We have 9 crystals of space group I4/mmm that contain oxygen, and we want the one whose elastic constant C33 comes to 105.2 GPa, give or take 7.0 GPa. Each candidate gets its own PBEsol calculation in VASP.

We start from what earlier calculations tell us about the formation energy of each candidate:

```
candidate  formation energy (eV/atom)
CsAuO                         -0.8717
Sr2TiO4                       -3.1838
Mg6CdO7                       -2.5137
K2NiO2                        -1.1652
Sc2SeO2                       -2.9747
Ba2HfO4                       -3.2938
Bi2TeO2                       -0.9766
K2HgO2                        -1.1151
Sr2WO4                        -2.5779
```

Earlier results give a useful rule for crystals of space group I4/mmm that contain oxygen: where the formation energy is higher, the elastic constant C33 is mostly lower. We let this guide the choice. First up is Ba2HfO4, with an elastic constant C33 of 206.5 GPa. The result exceeds the target. The next choice, Mg6CdO7, has a higher formation energy of -2.5137 eV/atom and gives 261.2 GPa. That went the wrong way: Mg6CdO7 took us away from the target. The formation energy is only a rough guide. As the result exceeds the target, the next candidate should have a higher formation energy. Bi2TeO2, with -0.9766 eV/atom, yields 104.2 GPa. That settles it: this is the crystal we were looking for, found after three runs.